**Tuning the volume per atom of La4TeSO4 (Cmmm) by biaxial strain in the (100) plane**

Runs with r2SCAN in the unnamed code search for the biaxial strain in the (100) plane that brings the volume per atom of La4TeSO4 (Cmmm) to 21.023 Å³, within 0.040 Å³. Runs are possible only at -0.8, 0, +0.8 and +1.6 %.

Starting at 0 % yields 21.243 Å³. So far the result is too high, and stretching a crystal usually gives it more volume. That points to −0.8 %, which gives 21.004 Å³. This lies within the tolerance. Done in two runs. For exactly 21.023 Å³, interpolation between runs gives about −0.736 %.